Finding the strain along [11-20] under uniaxial stress that gives CsBa2AsCl2 (P-6m2) a desired volume per atom

The question here is at which strain along [11-20] under uniaxial stress the volume per atom of CsBa2AsCl2 (P-6m2) reaches 39.476 Å³, within 0.020 Å³. Calculations with MACE-MPA-0 in MACE are used to answer it. Calculations are available only at the following settings: 0, +0.75, +1.5 and +2.25 %.

At +1.5 %, the first run gives 39.597 Å³. With the result too high, we can rely on a simple physical fact: stretching a crystal usually gives it more volume. The setting that this suggests next is +0.75 %, and it gives 39.466 Å³. This is within the tolerance, so the search ends here after two runs. An interpolation between the runs places the exact value of 39.476 Å³ at roughly +0.807 %.